Calculations with LDA (VWN) in FLEUR MaX-R8.1 were used to find, among 8 crystals with the cubic perovskite structure, one whose density of states near the Fermi level is 0.50 states/eV per atom, within 0.01 states/eV per atom. One candidate was calculated at a time. Before these calculations, the structures were relaxed with PBEsol. Below, each candidate is given with its mean atomic mass, which was known in advance.

```
candidate  mean atomic mass (u)
MgAuF3                     55.7
BaNbO3                     55.6
YTiO3                      37.0
SrFeO3                     38.3
LaTiO3                     47.0
LaFeO3                     48.6
AlInO3                     38.0
MgHgF3                     56.4
```

Among crystals with the cubic perovskite structure, earlier results indicate that the density of states near the Fermi level is mostly higher where the mean atomic mass is higher. This served as a guide in the search.

First, MgAuF3 was calculated, with a result of 0.75 states/eV per atom. To bring the result down, LaTiO3 was taken next, as its mean atomic mass of 47.0 u is lower. It gave 0.40 states/eV per atom. A straight line through the last two results puts the target at a mean atomic mass of about 49.5 u. Of the candidates left, LaFeO3 comes nearest (48.6 u), and it gave 0.50 states/eV per atom. This agrees with the target of 0.50 states/eV per atom within the tolerance, and the search was concluded with this crystal. In total, three runs were made.